We have 13 crystals with the antifluorite structure to choose from. We want one with an elastic constant C12 of 59.1 GPa, give or take 5.0 GPa. Each candidate is calculated in turn with SevenNet-0 in SevenNet 0.13.0. From earlier calculations, each candidate has a known mean nearest-neighbour distance. The table collects them.

| candidate | mean nearest-neighbour distance (Å) |
|---|---|
| Al2Cu | 2.50 |
| Hf2Co | 2.68 |
| V2Ni | 2.41 |
| K2O | 2.80 |
| Al2Au | 2.63 |
| Al2Ni | 2.44 |
| Mg2Ge | 2.78 |
| Co2P | 2.24 |
| Mg2Si | 2.76 |
| Ga2Au | 2.69 |
| Mg2Pb | 3.00 |
| Mg2Sn | 2.95 |
| Al2Pt | 2.58 |

We can lean on earlier results for crystals with the antifluorite structure. In those, crystals with a larger mean nearest-neighbour distance mostly had a lower elastic constant C12. The choice follows this trend.

We start with Al2Pt. The result is 112.3 GPa. We are above the target. So we look for a larger mean nearest-neighbour distance. Mg2Ge, at 2.78 Å, gives 33.5 GPa. Draw a straight line through the last two results. It reaches the target near a mean nearest-neighbour distance of 2.72 Å. The closest remaining candidate is Ga2Au (2.69 Å), and it gives 59.9 GPa. This is the crystal we were looking for.